At what thickness of a film with (100) faces does the surface energy of CoPtSiGe (Pmn2_1) come to 1.57 J/m², within 0.02 J/m²? Calculations with PBEsol in GPAW answer this. The available settings are limited to 3.5, 5.2, 7 and 8.7 Å.

The first calculation is done at 8.7 Å. It comes out at 2.02 J/m². The first run already used a setting at one end of the range, and its result came out too high. That leaves only the settings on one side, so the next run uses 7 Å, which gives 1.98 J/m². The change helped but fell short, so we continue in the same direction to 5.2 Å, which yields 1.92 J/m². That moved toward the target without reaching it. The next run is further on, at 3.5 Å, and gives 1.58 J/m². The result falls within the tolerance, so the search is finished after four runs.